Calculations with rigid-ion Morse in LAMMPS are used to find the biaxial strain in the (10-10) plane that gives MgZn2O3 (P3m1) a density of 4.804 g/cm³, with a tolerance of 0.004 g/cm³. Runs are available at -0.75, 0, +0.75 and +1.5 % and at no intermediate or further settings.

A first run at 0 % results in 4.774 g/cm³. The result so far is too low. Since stretching a crystal usually lowers its density, the next run used -0.75 %, which gave 4.802 g/cm³. This is sufficiently close to the target of 4.804 g/cm³, so the search ends after two runs.